## Picking one of the sheets that contain tellurium by its ionisation energy

We want to find, among 13 sheets that contain tellurium, one whose ionisation energy is 4.83 eV to within 0.04 eV. Each candidate is calculated in turn with PBE+D3(BJ) in VASP 6.6.1. We start from the band gap of each candidate, which earlier calculations provide, as shown in the following table.

```
candidate                    form  band gap (eV)
TeI                  single layer            0.8
Ga4TeSe3                 2 layers            1.2
GaGeTe                   2 layers            0.5
Sb6Te8S              single layer            0.6
BiSbTe3                  3 layers            0.3
Y2Te2Se      parallel, Te over Te            0.7
ScSbTe2Se                2 layers            0.0
Ga2Te2ICl                2 layers            1.6
BiSb3Te4Se2              2 layers            0.4
InCuTe2                  3 layers            0.3
Re3Te2Se2Br              2 layers            0.7
GaIn5Te3Se3          single layer            1.5
Bi4Te5Se             single layer            0.9
```

For sheets that contain tellurium, earlier results suggest that the band gap and the ionisation energy mostly rise together, so those with a larger band gap tend to have a higher ionisation energy. This guides the choice.

The first candidate is Bi4Te5Se, and its ionisation energy comes out as 5.35 eV. Because the result is too high, we choose BiSb3Te4Se2 next, whose band gap of 0.4 eV is smaller. Its value is 4.84 eV. This crystal therefore fulfils the search, which ends after two runs.